## Volume per atom of AgInTe2 (P3m1) as a function of biaxial strain in the (0001) plane

Calculations with PBEsol in CP2K 2026.2 are used to find the biaxial strain in the (0001) plane at which the volume per atom of AgInTe2 (P3m1) comes to 34.4 Å³, allowing a deviation of 0.1 Å³. The available settings are restricted to -1.6, -0.8, 0, +0.8 and +1.6 %, and no intermediate values can be computed.

At 0 %, the starting point, the result is 34.1 Å³.

The next run uses +1.6 % and gives 34.8 Å³. This setting was chosen because the value so far was too low, and stretching a crystal usually gives it more volume.

A straight line through the last two runs reaches the target at about +0.69 %. The nearest available setting is +0.8 %, which gives 34.4 Å³.

This value lies within the tolerance, so no further runs are needed.